### Linear thermal expansion coefficient at 300 K of MgSiO3 (R-3) as a function of pressure

The question here is at which pressure the linear thermal expansion coefficient at 300 K of MgSiO3 (R-3) comes within 0.1 ×10⁻⁶/K of 5.2 ×10⁻⁶/K. I answered it with PBEsol calculations in VASP 6.6.1. I can only run the calculation at the following settings: 0, 3, 6, 9 and 12 GPa.

A first calculation at 12 GPa gives 4.8 ×10⁻⁶/K. At the extreme setting used first, the result was too low. I therefore turned to the remaining side and ran 6 GPa, which gives 5.5 ×10⁻⁶/K. Drawing a straight line through the last two points puts the target at about 8.6 GPa. At 9 GPa, the closest available setting, the result is 5.1 ×10⁻⁶/K. That result lies close enough to the target of 5.2 ×10⁻⁶/K, and the search stops after three runs.

The table below records every run, in the order in which I performed them.

```
pressure (GPa),linear thermal expansion at 300 K (×10⁻⁶/K)
12,4.8
6,5.5
9,5.1
```